## Selection of a crystal with a chosen exciton binding energy from crystals of three elements

Which of 14 crystals of three elements has an exciton binding energy of 1.47 eV, within 0.08 eV? The exciton binding energy is calculated with G0W0+BSE in VASP, one candidate at a time. The geometries come from an earlier relaxation with HSE06. Earlier calculations give the energy of the first bright exciton for every candidate. The values are as follows.

| candidate | structure | first bright exciton (eV) |
|---|---|---|
| TiSiO4 | F-43m | 5.74 |
| Li2SnF6 | P321 | 8.22 |
| TiSi3O8 | P3m1 | 5.53 |
| KCdF3 | cubic perovskite | 6.61 |
| Si5SnN8 | Pm | 4.66 |
| GeSnO4 | I-4 | 5.22 |
| LiNbO3 | R3c | 5.19 |
| VTlF8 | Amm2 | 3.64 |
| TaTlF8 | Amm2 | 3.35 |
| ScBN2 | R3m | 3.63 |
| CsCdF3 | cubic perovskite | 6.36 |
| KNbO3 | P4mm | 3.35 |
| NaCdF3 | cubic perovskite | 6.25 |
| RbCdF3 | cubic perovskite | 6.58 |

The choice is guided by earlier results for crystals of three elements. In these, a higher energy of the first bright exciton mostly accompanies a larger exciton binding energy.

Starting with RbCdF3, the result is 1.35 eV. This is too low, so a crystal with a higher energy of the first bright exciton is next: KCdF3, with 6.61 eV. It gives 1.51 eV. This crystal is the one sought, and the search ends.